At what biaxial strain in the (001) plane does the strain normal to the plane of MgZnAl4O8 (Cm) reach 0.9 %, within 0.2 %? Calculations with r2SCAN in VASP answer the question. Runs were possible at a fixed set of values, namely -1.5, -0.75, +0.75 and +1.5 %.

A first run at +1.5 % returns -1.5 %. The result is too low. Basic physics says that a crystal that is stretched in a plane usually gets thinner across it. This makes +0.75 % the sensible next setting. It returns -0.8 %. By a linear estimate, the target lies near -1.07 %. The next run uses the closest setting, -0.75 %. It returns 0.8 %. It lies within the tolerance of the target. No further run is needed.